This search finds the biaxial strain in the (0001) plane that gives ZnHg7Te5Se3 (R3m) a volume per atom of 31.74 Å³, within 0.06 Å³. Each run is a PET-OMAD-S calculation in UPET 0.3.1. Only the settings 0, +0.75, +1.5 and +2.25 % can be computed.

The first run, at 0 %, gives 31.59 Å³. It is known that stretching a crystal usually gives it more volume. The value so far is too low, so the search continues with +0.75 %, which yields 31.87 Å³. No available setting reaches 31.74 Å³ within tolerance. The target lies between the results for 0 % and +0.75 %, and +0.75 % is the closer, at 31.87 Å³. A linear estimate places the target at about +0.40 %.